At what share of Al replaced by Y does the lattice parameter a of Al2O3 (R-3c) come to 5.2288 Å, within 0.0500 Å? Calculations with r2SCAN in the unnamed plane-wave code answer this. Results are available solely for 0, 25, 50, 75 and 100 %.

A first calculation at 75 % yields 5.5401 Å. To learn which way lowers the value, which is too high, a second run at 25 % follows, with 5.0211 Å. By a straight line through the two latest runs, the target lies at about 45 %, so 50 % is next, giving 5.2603 Å. The result matches the target of 5.2288 Å within the tolerance, so the search ends after three runs.